# Target strain normal to the plane of Si5C7 (Cm): scan over biaxial strain in the (010) plane

At which biaxial strain in the (010) plane does the strain normal to the plane of Si5C7 (Cm) come to 0.20 %, within 0.05 %? Runs with SevenNet-l3i5 in SevenNet 0.13.0 were made to find out. Runs were possible only at the following settings: -1, -0.5, +0.5 and +1 %.

A first run at +1 % gave -0.46 %. With the value so far too low, the search moved to the side indicated by the physics, because a crystal that is stretched in a plane usually gets thinner across it. The run at -0.5 % gave 0.23 %. That met the target of 0.20 % within the tolerance, so the search stopped.